Which of 10 films with (0001) faces has an ionisation energy of 7.8 eV, within 0.1 eV? We compute the ionisation energy one candidate at a time with HSE06@PBE in GPAW. Relaxation of the structures was done earlier with PBE. The table lists the band gap of each candidate, taken from earlier calculations.

| candidate | crystal structure | film | band gap (eV) |
|---|---|---|---|
| MgSiO3(0001) | R-3 | 18.3 Å | 5.62 |
| Ga2O3(0001) | R-3c | 6.8 Å | 4.52 |
| MgSnO3(0001) | R-3 | 19.0 Å | 4.33 |
| Si15Sb2N18(0001) | – | 7 Å, Sb at the surface | 2.25 |
| Rh4Ir2S9(0001) | – | 8 Å, Ir at the surface | 0.54 |
| Y2O3(0001) | R-3c | 12.7 Å | 3.71 |
| Al2O3(0001) | R-3c | 13.1 Å | 6.44 |
| In2O3(0001) | R-3c | 12.3 Å | 2.59 |
| Al5In2N7(0001) | – | 15 Å, In at the surface | 1.05 |
| MgGeO3(0001) | R-3 | 13.9 Å | 5.33 |

Among films with (0001) faces, a larger band gap has mostly gone with a higher ionisation energy in earlier results. The choice follows this.

The first candidate is Rh4Ir2S9(0001), with an ionisation energy of 5.7 eV.

Below the target, hence Y2O3(0001) next, whose band gap of 3.71 eV is larger. Result: 4.7 eV.

The result for Y2O3(0001) moved away from the target, against the rule of thumb, so the band gap is not all that counts. The search continues. Since the value is too low, we pick Al2O3(0001) with its larger band gap (6.44 eV) and obtain 7.8 eV.

The search ends with Al2O3(0001): 7.8 eV, after three runs.